Screening crystals of four elements for a target effective hole mass

Here the candidates are 10 crystals of four elements, and the target is an effective hole mass of 0.94 mₑ within 0.10 mₑ. We compute it with PBE in Quantum ESPRESSO 7.5 for one crystal at a time. Keep in mind that the geometries come from a PBEsol relaxation carried out beforehand. Earlier calculations give the band gap of each candidate, as listed in the table below.

| candidate | band gap (eV) |
|---|---|
| LaScAl2O6 (I-42m) | 3.2 |
| AuAsP2Se7 (C2) | 0.5 |
| NaLiAl2Se4 (C222_1) | 2.6 |
| NaLiAl2O4 (C222_1) | 4.2 |
| NaLiAl2S4 (C222_1) | 3.5 |
| Y2SiGeO7 (Cm) | 4.6 |
| SiGeSn2O6 (R3) | 2.0 |
| Al2GaInSb4 (Pmm2) | 0.5 |
| Al2GaIn3N6 (P31m) | 0.8 |
| ZnCd3Se2S2 (Pm) | 0.9 |

For crystals of four elements, earlier results suggest a simple rule: a larger band gap usually means a larger effective hole mass. We let this rule steer the search.

For NaLiAl2S4, the first crystal we calculate, the effective hole mass is 1.12 mₑ.

The value exceeds the target. Next is NaLiAl2Se4, with a smaller band gap, namely 2.6 eV. The calculation gives 0.88 mₑ.

This is the crystal that meets the target of 0.94 mₑ, so the search is complete.